The share of As replaced by P is sought at which the volume per atom of AlGa3SbAs3 (Cm) reaches 24.5 Å³, within 0.1 Å³. This is answered by calculations with PBE in VASP 6.6.1. No settings other than 0, 33.3, 66.7, 83.3 and 100 % can be used for the runs.

At 0 %, a first value of 25.3 Å³ is obtained. Too high a value was returned by the first run. That run had been made at an extreme setting. For this reason the remaining candidates all lie on one side, and 33.3 % is taken next. The result is 24.5 Å³. The tolerance is met, so no further runs are needed.